# Identification of a crystal with a specified density among crystals of space group R3m that contain sulfur

For 14 crystals of space group R3m that contain sulfur, the task is to find one whose density equals 4.5 g/cm³ within 0.1 g/cm³, by calculating the density of single candidates in VASP 6.6.1 with PBEsol.

The mean atomic mass of each candidate is already known and is listed below.

\begin{tabular}{lr}
\hline
candidate & mean atomic mass (u) \\
\hline
K2SI3Br3 & 81 \\
Zn5Se2S3 & 58 \\
Cd5TeSeS3 & 86 \\
YNbCS & 56 \\
MgHg4SeS4 & 103 \\
MgZn2BeS4 & 37 \\
CdHgS2 & 94 \\
Cu5SeS4 & 52 \\
Zr4Te3SeS4 & 80 \\
Zn7Se2S5 & 55 \\
Cd3HgTe3S & 119 \\
Pb2TeS & 144 \\
Zn2Hg6Te6SeS & 138 \\
Zn3Hg2Se4S & 95 \\
\hline
\end{tabular}

For crystals of space group R3m that contain sulfur, earlier results indicate that the density is mostly higher where the mean atomic mass is higher. The candidates are chosen on this basis.

Starting with Zn3Hg2Se4S, a value of 6.5 g/cm³ was obtained. To bring the value down, the search moved to a lower mean atomic mass: MgZn2BeS4, with 37 u, gave 3.2 g/cm³. A linear estimate from the last two points places the target near a mean atomic mass of 60 u. The closest remaining candidate is Zn5Se2S3, at 58 u, which yielded 4.7 g/cm³. Joining the last two results by a straight line, the target corresponds to a mean atomic mass of approximately 55 u. The calculation for Zn7Se2S5, the nearest remaining candidate at 55 u, gave 4.6 g/cm³. With this result inside the tolerance, the search among the crystals was concluded after four runs.